Which of these 14 films that contain gallium comes to an electron affinity of 2.4 eV, within 0.1 eV? Each is calculated in turn with HSE06@PBE using GPAW. The geometries come from an earlier relaxation with r2SCAN.

The table lists the band gap of every candidate, taken from earlier calculations.

| candidate | crystal structure | film | band gap (eV) |
|---|---|---|---|
| Al2GaAsP2(010) | Imm2 | 7.8 Å | 1.940 |
| GaInO3(11-20) | R3c | 7.9 Å | 2.828 |
| GaP(110) | zinc blende | 9.6 Å | 1.649 |
| GaAlSb2(010) | Pmc2_1 | 7.5 Å | 1.320 |
| CsGaS2(001) | C2/c | 8.3 Å | 3.761 |
| AlGa2As2P(010) | Cm | 4.0 Å | 2.544 |
| GaIn3P4(010) | Cm | 10.2 Å | 2.035 |
| Li3AlGa2Se3S3(010) | Cm | 16.5 Å | 1.999 |
| Al2GaSb2As(100) | Imm2 | 8.6 Å | 1.520 |
| AlGa2InP4(010) | Cm | 7.8 Å | 2.448 |
| GaAlP2(11-20) | P3m1 | 3.8 Å | 2.890 |
| AlGa4As5(100) | Imm2 | 6.0 Å | 0.883 |
| GaAgO2(11-20) | R-3m | 9.0 Å | 1.938 |
| GaAlN2(11-20) | P3m1 | 7.9 Å | 3.382 |

Within films that contain gallium, earlier results link a larger band gap to a smaller electron affinity in most cases. This points the search to the next candidate. First comes Li3AlGa2Se3S3(010), whose electron affinity is 4.0 eV. This is too high, so a crystal with a larger band gap is next: CsGaS2(001), with 3.761 eV. It gives 2.3 eV. This result lies within the tolerance, which identifies the crystal being searched for.